# Matching the density to a target across crystals of space group R3m

One of 10 crystals of space group R3m is wanted whose density is 8.1 g/cm³ within 0.1 g/cm³. The density comes from MACE-MPA-0 runs in MACE 0.3.16, one crystal per run.

The candidates and their known mean atomic mass:

| candidate | mean atomic mass (u) |
|---|---|
| In5Au2Sb7 | 130.0 |
| SbAs | 98.3 |
| Zn5Se2S3 | 58.1 |
| Al2Ga3As4P | 59.4 |
| NbAg3Te3Se | 109.8 |
| Sn5Bi3 | 152.6 |
| GdTlTeSe | 142.1 |
| GeBiSbTe4 | 130.5 |
| Li4ZnIn2Co | 47.7 |
| Ga4InP5 | 54.9 |

In earlier results for crystals of space group R3m, mean atomic masses and densities mostly rise together: a higher mean atomic mass, a higher density. The selection follows this trend. First run: SbAs, giving 6.0 g/cm³. Since that is too low, Sn5Bi3, with a higher mean atomic mass of 152.6 u, is next. Result: 8.1 g/cm³. That is the crystal sought. Search complete after two runs.